The question here is at which strain along [0001] under uniaxial stress the uniaxial stress of Li2TaCo3O8 (R-3m) reaches 2.304 GPa, within 0.400 GPa. Calculations with PET-MAD-S 1.6 in UPET 0.3.1 are used to answer it. The available settings are limited to -2, -1, +1 and +2 %, and no runs are possible between or beyond them.

We start at +2 %, which gives 4.535 GPa. With the result too high, the choice of the next setting follows from the fact that more stretching needs more tensile stress. Running -1 % gives -2.160 GPa. Drawing a straight line through the last two results gives about +1.0 % for the target. The closest setting that can be run is +1 %. It gives 2.300 GPa. This is within the tolerance, so the search ends here after three runs.